We want the share of In replaced by Y at which In2O3 (R-3c) has a formation energy of -1.6718 eV/atom, to within 0.1000 eV/atom. To find it we run PBEsol in the unnamed code at several settings. Calculations can be done at 0, 25, 50, 75 and 100 %, and at no other setting.

At 100 % the result is -3.6051 eV/atom. With the first run at an end of the range and its value too low, there is just one side left to search. Next in line is 50 %, giving -2.6012 eV/atom. A straight line through the last two runs reaches the target at about 4 %. The nearest setting we can use is 0 %, and it gives -1.6245 eV/atom. That is close enough to -1.6718 eV/atom to count, so the search ends after three runs.